# Searching films that contain calcium for a chosen band gap

The goal here is to find, among 8 films that contain calcium, a crystal with a band gap of 1.669 eV, within 0.200 eV. Each candidate is calculated separately with PBEsol in the unnamed plane-wave code.

For each candidate we already have the mean nearest-neighbour distance from previous calculations:

```
candidate        crystal structure    film  mean nearest-neighbour distance (Å)
BaSrCa8(110)                  P4/m   6.2 Å                                 3.76
Ca2Ti2MnO8(110)               C2/m  15.6 Å                                 1.93
SrCa2F6(10-10)               P-3m1  13.6 Å                                 2.29
CaCu2S2(11-20)               P-3m1   3.8 Å                                 2.31
CaGa2(10-10)              P6_3/mmc  15.3 Å                                 2.77
CaCo2Si2(100)               I4/mmm   9.6 Å                                 2.37
CaSO4(100)                    Cmcm  10.5 Å                                 1.63
CaRu2O6(11-20)               P-31m   7.8 Å                                 1.90
```

For films that contain calcium, a larger mean nearest-neighbour distance has mostly gone together with a smaller band gap in earlier results, and this helps us decide which candidate to try.

1. We begin with BaSrCa8(110). Its band gap comes out as 0.000 eV.
2. The value lies below the target. We therefore choose a crystal with a smaller mean nearest-neighbour distance, namely CaGa2(10-10) (2.77 Å), which gives 0.000 eV.
3. Too low. The next choice is CaCu2S2(11-20), with a smaller mean nearest-neighbour distance of 2.31 Å, and it yields 1.519 eV.

This crystal is the one we were looking for, so the search ends after three runs.